Among 9 crystals that contain phosphorus, one with a maximum zone-centre phonon frequency without LO shift of 462.12 cm⁻¹ is sought. The tolerance is 6.00 cm⁻¹. Candidates are calculated one after another with GFN1-xTB in tblite.

The volume per atom of each candidate is known from earlier calculations. The table lists these values.

| candidate | volume per atom (Å³) |
|---|---|
| Al7Sb2As2P3 (R3m) | 22.442 |
| Ga2AsP (P-4m2) | 23.177 |
| Ga3SbAs3P (Pm) | 22.893 |
| Al4GaP5 (I-4) | 21.617 |
| GaInAsP (P3m1) | 24.391 |
| In4AsP3 (Amm2) | 26.915 |
| AlInP2 (R3m) | 23.791 |
| AlB5P3N3 (Amm2) | 12.532 |
| Ga2InAs2P (I-4m2) | 24.177 |

The choice of candidates is guided by earlier results. For crystals that contain phosphorus, those with a larger volume per atom mostly have a lower maximum zone-centre phonon frequency without LO shift.

The search starts with Ga2AsP. The result is 297.13 cm⁻¹.

Too low a value calls for a smaller volume per atom. The next candidate is Al7Sb2As2P3, at 22.442 Å³. The result is 459.67 cm⁻¹.

This is within the tolerance. This crystal is the one sought.